Using PBEsol in Quantum ESPRESSO 7.5, we search for the pressure at which the volume per atom of ZrNi2 (cubic Laves) lies within 0.020 Å³ of 13.435 Å³. Only the settings 0, 1.5, 3 and 6 GPa are open to calculation, so the search proceeds over this list alone.

A first calculation at 0 GPa yields 13.531 Å³. So far the value is too high. Since pressure lowers the volume per atom, the next setting should lie on the side that corrects this, and we therefore try 3 GPa, which gives 13.300 Å³.

A linear estimate from the last two points puts the target at roughly 1.2 GPa, so the next run is at 1.5 GPa, the nearest setting we can use. It yields 13.431 Å³. This is within the tolerance of the target, so the search ends here.